## Screening crystals that contain aluminium for a target band gap

This search aimed to find, among 15 crystals that contain aluminium, one whose band gap came within 0.2 eV of 10.1 eV. Each candidate was calculated in turn with HSE06@PBE using GPAW 26.7.0. The crystal structures had been relaxed with PBEsol before these calculations were made. For all candidates, the mean atomic mass had already been established. It is listed below.

| candidate | structure | mean atomic mass (u) |
|---|---|---|
| YAl3Ga2N6 | P3m1 | 33 |
| LaAl2Ga5O12 | R3 | 37 |
| Al2AsP | Pmc2_1 | 40 |
| Al6Sb3AsP2 | P31m | 55 |
| AlB3P4 | P-4m2 | 23 |
| Mg2AlInP2O10 | P2_1 | 26 |
| YAlO3 | P3m1 | 33 |
| AlGa2InP4 | Amm2 | 51 |
| Na3AlSiSe | Ima2 | 34 |
| YAl4BN6 | P3m1 | 24 |
| Al3BiO6 | C2 | 39 |
| AlGa7Sb8 | P-4m2 | 93 |
| Al3InO6 | Cm | 29 |
| Al4SbAsP2 | Pm | 46 |
| LiMgAlF6 | P312 | 19 |

Among crystals that contain aluminium, earlier results had shown that a higher mean atomic mass was mostly accompanied by a smaller band gap. I used this to choose the next candidate.

1. First, Al3BiO6 was calculated, with a result of 4.9 eV.
2. The value fell short of the target, and LiMgAlF6, whose mean atomic mass of 19 u was lower, was calculated next. It gave 10.1 eV.

This was the crystal that had been sought, and the search ended there.